For MgCd2S3 (P6_3mc), we search for the pressure that brings the minimum direct gap to 2.233 eV within 0.010 eV. Each run is an r2SCAN calculation in GPAW. We can run the calculation at 0, 1.5, 3, 4.5 and 6 GPa, and at no other setting.

The search begins at 1.5 GPa, with a result of 2.184 eV. Too low so far. We need a second point to see the trend, and a run at 4.5 GPa gives 2.289 eV. From the last two runs, a linear estimate gives about 2.9 GPa. At 3 GPa, the nearest available setting, the result is 2.240 eV. With this result inside the tolerance, the search is complete. It took three runs in total.